The question addressed by these SOGGA calculations in VASP is at which thickness of a film with (101) faces the surface energy of BeO (P4_2/mnm) equals 1.731 J/m², within a tolerance of 0.004 J/m². Runs can be performed at 4.6, 7, 9.3 and 11.6 Å, and at no settings in between.

The first run, at 11.6 Å, gives 1.821 J/m². The opening run sat at one end of the available settings, and the value it produced was too high. The remaining candidates all lie on one side, so 9.3 Å comes next. Its result is 1.820 J/m². The direction was correct, but the step fell short. Continuing to 7 Å gives 1.810 J/m². The result moved toward the target without reaching it, and we continue to 4.6 Å, which yields 1.733 J/m². This is within the tolerance of the target, so the search ends here.